The target is a maximum zone-centre phonon frequency without LO shift of 279 cm⁻¹ for GaN (rock salt), with a tolerance of 10 cm⁻¹. Runs with PBE in VASP 6.6.1 are made at different values of the biaxial strain in the (001) plane until it is met. The accessible settings are limited to -4.5, -3, -1.5 and 0 %.

A first run at 0 % gives 210 cm⁻¹.

The opening run, at an outermost setting, returned a value below the target. All remaining candidates lie on one side of it. The search continues with -3 %, which gives 345 cm⁻¹.

A linear estimate based on the two most recent runs gives about -1.5 %. The nearest setting available is -1.5 %, and the result there is 281 cm⁻¹.

With this value the target is reached within the tolerance. The search is complete.